Searching among crystals of space group C222 for a wanted band gap

Calculations with PBEsol in the unnamed plane-wave code are used to identify which of 10 crystals of space group C222 reaches a band gap of 1.41 eV, within 0.20 eV, by taking the candidates one at a time.

Each candidate's mean atomic mass, known beforehand, appears in the table that follows.

<table>
<tr><th>candidate</th><th>mean atomic mass (u)</th></tr>
<tr><td>NiCuSn8</td><td>107.19</td></tr>
<tr><td>Al2Ga3InAs6</td><td>68.96</td></tr>
<tr><td>NbAl6W2</td><td>69.16</td></tr>
<tr><td>ZrTi2VSi6Ge2</td><td>45.97</td></tr>
<tr><td>Zr3HfO8</td><td>48.35</td></tr>
<tr><td>TiV2Si6</td><td>35.36</td></tr>
<tr><td>AlIn3B2Sb6</td><td>93.64</td></tr>
<tr><td>Zr2TiO6</td><td>36.26</td></tr>
<tr><td>Si3Sn9O16</td><td>50.31</td></tr>
<tr><td>TiSi2O6</td><td>22.23</td></tr>
</table>

Since earlier results for crystals of space group C222 show that a higher mean atomic mass mostly goes with a smaller band gap, the mean atomic mass of each candidate serves as a guide in choosing which one to try. Our first calculation is for Al2Ga3InAs6, and it returns a band gap of 0.64 eV. Because the last value is too low, the next candidate should have a lower mean atomic mass. Si3Sn9O16, at 50.31 u, is chosen and yields 1.09 eV. The linear estimate based on the two most recent results is a mean atomic mass of about 37.05 u. Zr2TiO6 comes closest among the remaining crystals, at 36.26 u, and gives 4.19 eV. From the last two points, a straight line reaches the target at a mean atomic mass of about 48.86 u. We therefore calculate Zr3HfO8, whose mean atomic mass of 48.35 u is closest, and obtain 3.98 eV. At this point the search comes to an end without finding the crystal it was after. Both the guiding rule and the earlier results indicate a mean atomic mass between 48.35 u and 50.31 u, but among the candidates not yet tried there is none whose mean atomic mass lies between these bounds. The closest of the computed values was that of Si3Sn9O16, namely 1.09 eV.